Here the question is which of 12 crystals that contain boron reaches a shear modulus of 171 GPa, give or take 6 GPa. The shear modulus is computed for one candidate at a time, with PBEsol in the unnamed code.

From earlier calculations we already know the formation energy of every candidate, as the following table shows.

| candidate | formation energy (eV/atom) |
|---|---|
| WMoB (P3m1) | -0.1848 |
| ZrVB2 (P4/mmm) | -0.2649 |
| WB4 (Immm) | -0.1615 |
| GaBP2 (Pmc2_1) | -0.2563 |
| HfNbB2 (R-3m) | -0.5644 |
| VCrB4 (Pmma) | -0.5875 |
| SiBPN4 (R3) | -0.9138 |
| Ga2BSbAs2 (P3m1) | -0.0462 |
| InBAsP (R3m) | 0.1328 |
| LuGaB4 (Cmmm) | -0.3104 |
| Al2B4Sb2AsP3 (Cm) | 0.0172 |
| Al4GaB7N12 (P3m1) | -0.9631 |

The choice is guided by earlier results for crystals that contain boron, in which a higher formation energy mostly goes with a lower shear modulus.

Starting with ZrVB2, we obtain 113 GPa.

This is too low, so we move to a crystal with a lower formation energy: HfNbB2, with -0.5644 eV/atom. It gives 126 GPa.

The value is too low. SiBPN4, whose formation energy is lower at -0.9138 eV/atom, comes next and gives 87 GPa.

This goes against the rule: SiBPN4 is further from the target, not closer. The formation energy evidently does not decide everything, and the search goes on. Since the result is below the target, the next candidate should have a lower formation energy. We choose Al4GaB7N12 (-0.9631 eV/atom), which gives 168 GPa.

The result is within the tolerance, so this is the crystal we were looking for.